# Finding a wanted effective electron mass among crystals that contain tin

The search covers 9 crystals that contain tin for an effective electron mass of 0.800 mₑ, within 0.020 mₑ. Each candidate is run separately with GLLB-SC in GPAW. The structures were relaxed beforehand with PBE, a different method. Earlier calculations give the minimum direct gap of each candidate:

\begin{tabular}{lrr}
\hline
candidate & structure & minimum direct gap (eV) \\
\hline
HfSn3O8 & Pmmm & 3.463 \\
Rb2SnF6 & P-3 & 9.610 \\
Ge3SnO8 & Cmmm & 2.596 \\
Si4Ge5Sn & Cm & 0.865 \\
Mg6ZnSnSe8 & C2/m & 1.975 \\
Si4SnC5 & P3m1 & 3.149 \\
GeSn5N8 & Pm & 1.192 \\
Si3SnO8 & Cmmm & 5.655 \\
MgZn2SnO4 & P-42m & 1.831 \\
\hline
\end{tabular}

For crystals that contain tin, earlier results suggest that the effective electron mass is mostly larger where the minimum direct gap is larger, so the choice follows the minimum direct gap.

Starting with Si4SnC5, the calculated effective electron mass is 0.383 mₑ. Since the result falls short of the target, the next candidate is chosen with a larger minimum direct gap. This is Si3SnO8, with a minimum direct gap of 5.655 eV, and its calculation yields 0.390 mₑ. To go up, the next choice is Rb2SnF6, whose minimum direct gap of 9.610 eV is larger. It gives 0.897 mₑ. Outcome: none. By the search rule and the results so far, the minimum direct gap should lie between 5.655 eV and 9.610 eV. No remaining candidate has a minimum direct gap in that interval. The nearest value came from Rb2SnF6 (0.897 mₑ).